## Search of crystals that contain zinc by density

Task: among 14 crystals that contain zinc, find one with a density of 4.045 g/cm³, within 0.100 g/cm³. Each candidate is calculated in turn with MACE-MPA-0 in MACE.

Each candidate's mean atomic mass is known in advance. It is given below.

| candidate | mean atomic mass (u) |
|---|---|
| ZnCd2Te3 (I-4m2) | 112.2 |
| Mg2ZnS3 (Immm) | 35.0 |
| Mg2Zn2CdTe5 (Imm2) | 93.0 |
| CaZn3Cu2 (Cmmm) | 60.6 |
| Ce2Zn17 (R-3m) | 73.2 |
| Ba2ZnHgO4 (P4/mmm) | 75.6 |
| Zn4Te2SeS (Pmm2) | 78.5 |
| ZnCdSn2O4 (Pm) | 59.9 |
| Mg2ZnSnO4 (P4/mmm) | 37.1 |
| MgZnCuO3 (P3m1) | 33.5 |
| LiZn (P4/mmm) | 36.2 |
| CaZn3O4 (P3m1) | 37.5 |
| MgZnCd2S4 (P222_1) | 55.3 |
| Mg2Zn3Cd3O8 (P3m1) | 44.4 |

Earlier results for crystals that contain zinc show that a higher mean atomic mass mostly goes with a higher density. We use this to choose.

1. We begin with Mg2Zn3Cd3O8 and get 5.272 g/cm³.
2. That is too high. So a crystal with a lower mean atomic mass is next: Mg2ZnS3, with 35.0 u. It gives 3.357 g/cm³.
3. The last two results give a straight line. The target lies at a mean atomic mass of about 38.4 u. Of the candidates left, CaZn3O4 is closest (37.5 u). It gives 4.527 g/cm³.
4. This is too high, so we need a lower mean atomic mass. LiZn has 36.2 u. Its result is 4.083 g/cm³.

This crystal fits. The search stops here.